The task is to find the pressure at which SiO2 (I-42d) has a band gap of 6.020 eV, within 0.020 eV, using PBEsol calculations in VASP 6.6.1. The search is confined to 0, 2, 4 and 8 GPa, as these are the only settings at which runs can be made.

The search opens at 8 GPa, with a result of 6.277 eV.

With the first run at a limit of the range and its value too high, the remaining candidates all lie on one side. Trying 4 GPa next gives 6.211 eV.

Heading the right way but not yet there, the next calculation goes on to 2 GPa. It returns 6.030 eV.

This lands close enough to the target of 6.020 eV, and the search stops there.